The question addressed here is at which share of Hf replaced by Ti the mean nearest-neighbour distance of Zr3Hf3N4 (Cm) reaches 2.231 Å, within 0.005 Å, and calculations with UPET at the PET-OMat-S level are used to answer it. In practice this question can only be addressed at 0, 33.3, 66.7 and 100 %, since these are the only settings at which runs are possible.

The first run, at 100 %, gives 2.124 Å. A value that is too low at the very end of the range leaves only the settings on one side to be tried, and the search accordingly moved to 66.7 %, where the result was 2.171 Å. The last two results, joined by a straight line, point to a setting of about 24 %. The nearest one, 33.3 %, gives 2.194 Å. Continuing in the same direction, the next run at 0 % returns 2.231 Å. Since this meets the target of 2.231 Å within the tolerance, the search ended here, having required four runs in all.